Task: among 9 crystals of space group C2/m, find one with an effective hole mass of 0.36 mₑ, within 0.04 mₑ. Method: PBE. Program: VASP 6.6.1. One candidate per run. Table: band gap for each candidate, from earlier calculations.

| candidate | band gap (eV) |
|---|---|
| Na2In2S3 | 1.367 |
| YSc6GaN8 | 0.315 |
| Y9ScIn2N12 | 0.783 |
| LaScO3 | 3.726 |
| Mg5SnO6 | 0.959 |
| Ta2O5 | 3.178 |
| Na2Al3AgO6 | 2.034 |
| LaLuTl2S4 | 1.750 |
| MgGeC2N4 | 0.987 |

Earlier data on crystals of space group C2/m: band gap and effective hole mass mostly rise together. So a larger band gap points to a larger effective hole mass. This guides the selection. First candidate: Na2Al3AgO6. Its effective hole mass comes out at 1.08 mₑ. The result is too high. Next is a crystal with a smaller band gap: Y9ScIn2N12, with 0.783 eV. It gives 0.58 mₑ. Above the target. Next candidate: YSc6GaN8, with a smaller band gap of 0.315 eV. Result: 0.36 mₑ. It matches 0.36 mₑ within the tolerance. The search ends with this crystal.